### Finding the biaxial strain in the (001) plane that gives VW (Cmmm) the wanted volume per atom

We want to find the biaxial strain in the (001) plane at which VW (Cmmm) has a volume per atom of 14.62 Å³, within 0.03 Å³. The runs are done with PBE in Quantum ESPRESSO 7.5. Keep in mind that calculations are available only at -4.5, -3, -1.5 and 0 %, so the answer has to be one of these settings.

We start at 0 % and obtain 14.80 Å³. So far the result is too high. Recall that stretching a crystal usually gives it more volume. Following that, we try -1.5 % next and obtain 14.60 Å³. At -1.5 % we obtain 14.60 Å³, which is close enough to 14.62 Å³. The search took two runs.